Among 15 crystals that contain oxygen, which one reaches a band gap of 1.66 eV, within 0.10 eV? Calculations with MS-PBEl in VASP go through them one at a time.

From previous calculations, the formation energy of every candidate is known. The table lists them.

| candidate | structure | formation energy (eV/atom) |
|---|---|---|
| LaAgO3 | cubic perovskite | -1.4800 |
| BaGa2SnO6 | P4/mmm | -1.4924 |
| Sc2TaNbO8 | Immm | -3.0522 |
| CeSnO4 | P4/mmm | -2.2682 |
| Sr2LiAuO4 | P4/mmm | -1.8739 |
| Zr3SnO8 | I-42m | -2.9188 |
| ZrSn3O8 | I-42m | -1.9250 |
| CaInAsO | P6_3mc | -1.4226 |
| AlGa2Ag3O6 | C2/m | -1.4258 |
| TiGeO4 | I-4m2 | -2.2818 |
| SnO2 | fluorite | -1.3468 |
| CeSnO4 | P4/nmm | -2.3146 |
| BaAl2SnO6 | P4/mmm | -2.1756 |
| SrMnTeO6 | P312 | -1.8818 |
| CoNiO2 | R-3m | -0.9518 |

Earlier results for crystals that contain oxygen show that those with a higher formation energy mostly have a smaller band gap, which helps guide the choice.

1. First up is ZrSn3O8, which gives 2.02 eV.
2. The result is above the target. Moving to a higher formation energy, we try Sr2LiAuO4 (-1.8739 eV/atom), which gives 1.70 eV.

This crystal fits the target, and the search ends here.